The goal is a band gap of 0.939 eV, within 0.080 eV. There are 10 films that contain gallium to choose from, and each is calculated with PBEsol in the unnamed code only when needed. Earlier calculations give the mean nearest-neighbour distance of each candidate, listed in the table below.

| candidate | crystal structure | film | mean nearest-neighbour distance (Å) |
|---|---|---|---|
| AlGa4As3P2(100) | I-4m2 | 5.9 Å | 2.3885 |
| Sc4GaPt3(11-20) | R-3m | 4.6 Å | 2.6512 |
| Ga2Au(111) | antifluorite | 14.1 Å | 2.6189 |
| AlGa4P2N3(11-20) | R3m | 3.4 Å | 1.9579 |
| AlGaIn3As5(010) | Cm | 4.2 Å | 2.4661 |
| GaCdSbSe(11-20) | R3m | 10.8 Å | 2.5322 |
| GaAg2BS4(100) | I-4 | 13.7 Å | 2.1096 |
| GaBiO3(001) | Pcca | 19.8 Å | 1.9086 |
| Al2Ga3As5(11-20) | R3m | 6.0 Å | 2.4427 |
| GaInP2(11-20) | P3m1 | 4.0 Å | 2.3395 |

Among films that contain gallium, earlier results show that a larger mean nearest-neighbour distance mostly goes with a smaller band gap. We use this to choose the next candidate.

First, Sc4GaPt3(11-20) is calculated, giving 0.000 eV.

Too low. A smaller mean nearest-neighbour distance is needed, so AlGa4As3P2(100) (2.3885 Å) is next, giving 0.169 eV.

Since the result is too low, we pick a crystal with a smaller mean nearest-neighbour distance, namely GaAg2BS4(100) (2.1096 Å), and get 0.954 eV.

This crystal matches the target of 0.939 eV within the tolerance, so it is the one we were looking for.